The aim was to find which of 11 sheets that contain sulfur has an ionisation energy of 7.187 eV, within 0.040 eV. Candidates were calculated one after another using PBE0@PBE in GPAW 26.7.0. The geometries come from an earlier relaxation with PBE+D3(BJ). The table below lists the band gap of each candidate, taken from earlier calculations.

```
candidate           form  band gap (eV)
Bi4Te2Se3S      2 layers          1.203
Hf2Se3S         2 layers          1.921
Bi4Se3S3        2 layers          1.603
HfS3        single layer          2.719
GeSnS4          3 layers          2.305
Sn2SeS3         3 layers          2.588
PtSnSe2S2       2 layers          2.194
GaSBr           2 layers          2.986
HfS2            3 layers          2.665
ZrHfS4          3 layers          2.596
HfPtS4          2 layers          2.250
```

For sheets that contain sulfur, earlier results indicate that the ionisation energy is mostly higher where the band gap is larger. The choice of candidates follows this trend.

The first candidate was Bi4Te2Se3S, with an ionisation energy of 5.680 eV.

The last result fell short of the target. We therefore moved to a larger band gap and calculated HfS2 (2.665 eV), obtaining 7.205 eV.

It is therefore the crystal that was looked for. The search required two runs.